Which of these 11 crystals of space group R3 reaches a minimum direct gap of 2.51 eV (within 0.10 eV)? We check one candidate after another with r2SCAN calculations in VASP.

For each candidate, the mean nearest-neighbour distance is already known from earlier calculations:

| candidate | mean nearest-neighbour distance (Å) |
|---|---|
| LaLuYScO6 | 2.1764 |
| BaSrScBiO6 | 2.2081 |
| GaIn3S6 | 2.5014 |
| Ga2BN3 | 1.7149 |
| Sc2GaInO6 | 2.0230 |
| Sc2GaInSe6 | 2.6180 |
| YAl3O6 | 1.9028 |
| BaScNbPbO6 | 2.1432 |
| GaIn5N6 | 2.0715 |
| Sc2GaInS6 | 2.4856 |
| Al2Hg3S6 | 2.3397 |

For crystals of space group R3, earlier results suggest that the mean nearest-neighbour distance and the minimum direct gap tend to move in opposite directions: a larger mean nearest-neighbour distance mostly means a smaller minimum direct gap. That guides which candidate to try. Our first calculation is for Sc2GaInO6. The result is 3.92 eV. The result is above the target, so we move to a larger mean nearest-neighbour distance and try BaSrScBiO6, at 2.2081 Å. It gives 2.45 eV. So this crystal matches within the tolerance, and the search stops here.